The strain along [010] under uniaxial stress at which Al5Ga2InSb2As6 (Pm) reaches a given minimum direct gap

The runs below search for the strain along [010] under uniaxial stress that gives Al5Ga2InSb2As6 (Pm) a minimum direct gap of 0.604 eV, allowing 0.006 eV either way. They were done with PBEsol in VASP. The data set contains runs for -2, -1, 0, +1 and +2 %, and for no other settings.

A first run is made at 0 %. It gives 0.563 eV. Too low so far. A second point is needed to find the direction, and the run at −2 % gives 0.483 eV. A linear estimate from the last two runs gives about +1.0 %. The next run is therefore at +1 %, the nearest available setting, and the result is 0.586 eV. The result came closer to the target but did not reach it, so the search continues to +2 %. There the result is 0.601 eV. That lies close enough to the target of 0.604 eV, so no further runs are needed.